With LAK in VASP 6.6.1, the density of states near the Fermi level of 9 crystals of space group Cm that contain carbon is calculated in turn to find one within 0.01 states/eV per atom of 0.25 states/eV per atom. The structures were relaxed beforehand with PBEsol.

For all candidates the mean atomic mass is known beforehand:

```
candidate   mean atomic mass (u)
Ta2Nb2CN3                   75.2
Si5GeC2                     29.6
Ti2Ta2CN3                   64.0
Nb3VC2N2                    47.7
GeC                         42.3
Nb3CrC2N2                   47.8
Si2Ge5C3                    45.5
Si2GeC                      35.2
Si3Ge2SnC2                  46.5
```

In earlier results for crystals of space group Cm that contain carbon, mean atomic mass and density of states near the Fermi level mostly rise together, a higher mean atomic mass coming with a higher density of states near the Fermi level. The next candidate is chosen accordingly.

The first candidate is Nb3CrC2N2, with a density of states near the Fermi level of 0.32 states/eV per atom. This is more than the target, which points toward a lower mean atomic mass. GeC, with 42.3 u, gives 0.15 states/eV per atom. A straight line through the last two results puts the target at a mean atomic mass of about 45.5 u. Of the crystals left, Si2Ge5C3 comes nearest (45.5 u), and it gives 0.25 states/eV per atom. This is the crystal that was looked for, and the search ends.